The aim here is to find the share of Rh replaced by Ni at which the volume per atom of Rh3Te4 (C2/m) reaches 22.761 Å³, within 0.100 Å³. Calculations with MACE-MPA-0 in MACE provide the answer. Runs are available at 0, 33.3, 66.7 and 100 % and at no other settings.

At 33.3 %, the opening run comes out at 22.092 Å³. Since the value is too low and the direction is not yet known, a second run is made at 66.7 %. It yields 21.460 Å³.

The result moved the wrong way, and a run on the other side at 0 % gives 22.735 Å³. This result is close enough to the target of 22.761 Å³, and the search stops.